### Finding a target maximum zone-centre phonon frequency without LO shift among crystals that contain phosphorus

Which of these 9 crystals that contain phosphorus reaches a maximum zone-centre phonon frequency without LO shift of 756 cm⁻¹ within 3 cm⁻¹? Running them in turn with GFN1-xTB in tblite 0.8.0. Earlier calculations give the bulk modulus of each candidate. They are listed below.

\begin{tabular}{lrr}
\hline
candidate & structure & bulk modulus (GPa) \\
\hline
B5As2P3 & C2 & 158.2 \\
Al3Ga3AsP5 & Pmm2 & 60.2 \\
Ga4SbAsP2 & P-42m & 63.4 \\
In2AsP & Pm & 60.0 \\
GaInAsP3 & P3m1 & 61.6 \\
Al2GaInP4 & R3m & 70.2 \\
Al5As3P2 & Imm2 & 68.4 \\
Al2Ga2InP5 & Imm2 & 71.4 \\
Al2GaIn3P6 & P3m1 & 69.1 \\
\hline
\end{tabular}

Among crystals that contain phosphorus, earlier results link a higher bulk modulus to a higher maximum zone-centre phonon frequency without LO shift in most cases. The choice follows this. Began with Al2GaIn3P6, which gives 390 cm⁻¹. Under target, so higher bulk modulus next. Candidate B5As2P3, bulk modulus 158.2 GPa. Result: 755 cm⁻¹. This crystal is the one we wanted. Search done after two runs.